### Finding the biaxial strain in the (001) plane that gives Ag3Pd3Sn2 (Pmm2) a set mean nearest-neighbour distance

We calculate the mean nearest-neighbour distance of Ag3Pd3Sn2 (Pmm2) with MACE-MPA-0 in MACE 0.3.16 at several values of the biaxial strain in the (001) plane until it equals 2.844 Å within 0.001 Å. Runs are possible only at 0, +1, +2 and +3 %.

First, at 0 %, the result is 2.848 Å. With the extreme setting the value is too high, which leaves settings on one side only. +1 % comes next and gives 2.844 Å. This lies within the tolerance. Done after two runs.